# Finding the biaxial strain in the (0001) plane that gives SiC (R3m) a target band gap

Which biaxial strain in the (0001) plane brings the band gap of SiC (R3m) to 2.17 eV, within 0.01 eV? The answer is sought with GFN1-xTB in tblite. Before these calculations, the crystal structures had been relaxed with PBEsol. Calculations are available only at the following settings: 0, +1.5, +3 and +4.5 %.

The first run, at +4.5 %, gives 2.06 eV.

The opening run took the outermost setting and fell short of the target. This leaves a single direction open. Moving to +3 % gives 2.10 eV.

Drawing a straight line through the last two results puts the target near +0.4 %. At the nearest setting, 0 %, the result is 2.20 eV.

The last two runs, joined by a straight line, point to about +0.9 %. The run at +1.5 %, the nearest setting, gives 2.15 eV.

No available setting reaches the tolerance. The results for 0 % and +1.5 %, which are neighbours, lie on either side of the target of 2.17 eV. Choosing the closer one gives +1.5 % with 2.15 eV. On a straight line between them the target lies at about +0.9 %.

The runs described above are gathered here, with the earliest first.

| strain (%) | band gap (eV) |
|---|---|
| 4.5 | 2.06 |
| 3 | 2.10 |
| 0 | 2.20 |
| 1.5 | 2.15 |